### ZnSe (wurtzite): lattice parameter c against pressure

The workflow varies the pressure for ZnSe (wurtzite). It stops when the calculated lattice parameter c is within 0.006 Å of 6.512 Å. All runs use Stillinger-Weber in LAMMPS. The available settings are limited to 0, 1, 2, 3 and 4 GPa.

The first run is at 0 GPa. It gives 6.546 Å.

The value so far is too high. Since pressure usually shortens the lattice parameters, the next setting is taken from the side this points to. That setting is 2 GPa. It gives 6.480 Å.

A linear estimate from the last two runs puts the target near 1.0 GPa. The closest setting that can be used is 1 GPa. It gives 6.512 Å.

This meets the tolerance. The workflow ends the search.